We look for the biaxial strain in the (001) plane that brings the mean nearest-neighbour distance of CsRbICl (P4mm) to 3.292 Å, with a tolerance of 0.004 Å. Each run uses PBEsol in VASP. Only the settings -3.6, -2.4, -1.2 and 0 % are available for runs.

At 0 %, the first calculation yields 3.384 Å. So far the result is too high. We know that stretching a crystal usually moves its atoms apart. This tells us which side to search, and the next run uses −1.2 %, which gives 3.355 Å. A linear estimate from the last two runs points to about −3.8 %. You take the closest setting, −3.6 %, and get 3.294 Å. At −3.6 % the result, 3.294 Å, lies within the tolerance. This takes three runs in total.